### A search among films that contain lead for a given electron affinity

We ask which of 10 films that contain lead has an electron affinity of 2.384 eV, within 0.020 eV, and calculate the electron affinity one candidate at a time with PBE in PySCF 2.15.1. The structures come from a prior relaxation with PBEsol. The table below lists the band gap of every candidate from earlier calculations.

| candidate | crystal structure | film | band gap (eV) |
|---|---|---|---|
| PbS(001) | rock salt | 14.7 Å | 0.644 |
| SnPbTeSe(11-20) | R3m | 8.7 Å | 0.774 |
| Pb2SeS(100) | Pmn2_1 | 8.6 Å | 1.013 |
| Pb3TeSe2(110) | I4/mmm | 9.3 Å | 0.620 |
| SnPb2TeSe2(100) | Imm2 | 8.7 Å | 0.519 |
| Pb3TeSeS(100) | I4mm | 6.5 Å | 0.438 |
| SnPbTeS(11-20) | R3m | 8.6 Å | 0.825 |
| Pb2TeS(11-20) | P3m1 | 6.5 Å | 0.451 |
| CsPbBr3(010) | Pnma | 6.8 Å | 3.498 |
| PbSe(110) | rock salt | 13.1 Å | 0.800 |

Among films that contain lead, a larger band gap mostly goes with a smaller electron affinity, according to earlier results. The search uses this to pick the next candidate.

The search starts with SnPb2TeSe2(100) and yields 3.806 eV. The result exceeds the target. We therefore pick Pb2SeS(100), whose band gap is larger at 1.013 eV, and obtain 3.422 eV. Too high. The next candidate, CsPbBr3(010), has a larger band gap (3.498 eV) and yields 2.379 eV. This crystal is the one the search looks for, so it ends here.